## Biaxial strain in the (100) plane as a control on the maximum zone-centre phonon frequency without LO shift of ZnCdTeSe (Pmm2)

At which biaxial strain in the (100) plane does the maximum zone-centre phonon frequency without LO shift of ZnCdTeSe (Pmm2) come to 184.4 cm⁻¹, within 0.8 cm⁻¹? Calculations with PBE in GPAW 26.7.0 are used to answer this. The available settings were limited to -2.4, -1.6, -0.8 and 0 %.

With the setting at 0 %, the first result is 174.2 cm⁻¹.

With the first setting already at the limit of the range and its result too low, every remaining candidate lies on one side. Next in line is -1.6 %, with a result of 182.0 cm⁻¹.

The last two runs, joined by a straight line, point to about -2.09 %. The run is made at -2.4 %, the nearest available setting, with a result of 186.2 cm⁻¹.

Between -2.4 % and -1.6 %, two neighbouring settings, the result passes through 184.4 cm⁻¹, but neither one lies within the tolerance. The nearest result is 186.2 cm⁻¹ for -2.4 %. A straight line between them would reach the target at roughly -2.06 %.

The table that follows gives every run in the sequence in which it was carried out.

```json
[
  {"strain (%)": 0, "max. phonon at Γ, no LO shift (cm⁻¹)": 174.2},
  {"strain (%)": -1.6, "max. phonon at Γ, no LO shift (cm⁻¹)": 182.0},
  {"strain (%)": -2.4, "max. phonon at Γ, no LO shift (cm⁻¹)": 186.2}
]
```